Calculations with LDA in Quantum ESPRESSO, made for one candidate at a time, are used to identify which of 8 crystals that contain indium has a minimum direct gap of 0.8 eV, within 0.1 eV. The crystal structures were relaxed beforehand with PBE+D3(BJ). Listed below is the mean atomic mass of each candidate, known before the search.

| candidate | structure | mean atomic mass (u) |
|---|---|---|
| GaInSeS | P3m1 | 73.89 |
| In2B4P3N3 | Amm2 | 33.99 |
| Ga3InTeSe3 | P3m1 | 86.06 |
| LiInPI | R3m | 69.91 |
| AlInPCl | R3m | 52.06 |
| Ga6In2TeSe7 | P3m1 | 83.02 |
| LiInPBr | R3m | 58.16 |
| InAlN2 | P3m1 | 42.45 |

Among crystals that contain indium, a higher mean atomic mass has mostly gone with a smaller minimum direct gap in earlier results. The choice of candidate follows this.

As a starting point, Ga3InTeSe3 is calculated, giving a minimum direct gap of 0.2 eV. Too low a result leads to LiInPBr, a candidate with a lower mean atomic mass (58.16 u). The calculation gives 1.2 eV. A straight line through the last two results places the target at a mean atomic mass of about 69.32 u. Of the remaining candidates, LiInPI comes closest (69.91 u), and it gives 0.9 eV. This crystal is therefore the one sought, and the search ends.